Among 8 crystals of three elements, we look for one with a maximum zone-centre phonon frequency without LO shift of 573.6 cm⁻¹ within 10.0 cm⁻¹, calculating the maximum zone-centre phonon frequency without LO shift with PW91 in Quantum ESPRESSO for one candidate at a time. Each candidate comes with a known mean atomic mass, collected in the table below.

| candidate | mean atomic mass (u) |
|---|---|
| ZrHfN2 (P4/mmm) | 74 |
| BaSnO3 (cubic perovskite) | 61 |
| YPtBi (half-Heusler) | 164 |
| SrSnO3 (cubic perovskite) | 51 |
| GeSnO3 (cubic perovskite) | 48 |
| AgAu2N (P4/mmm) | 129 |
| CaSnO3 (cubic perovskite) | 41 |
| ScAlN2 (R-3m) | 25 |

For crystals of three elements, earlier results link a higher mean atomic mass to a mostly lower maximum zone-centre phonon frequency without LO shift, and the search relies on this link.

Our first calculation, for ZrHfN2, gives a maximum zone-centre phonon frequency without LO shift of 498.8 cm⁻¹. Since the result is too low, the next candidate has a lower mean atomic mass. We choose SrSnO3 (51 u) and obtain 658.8 cm⁻¹. Drawing a straight line through the two latest results, we expect the target at a mean atomic mass of about 63 u. We take BaSnO3, at 61 u the closest left, and obtain 572.5 cm⁻¹. This crystal is the one the search looks for, so it ends here.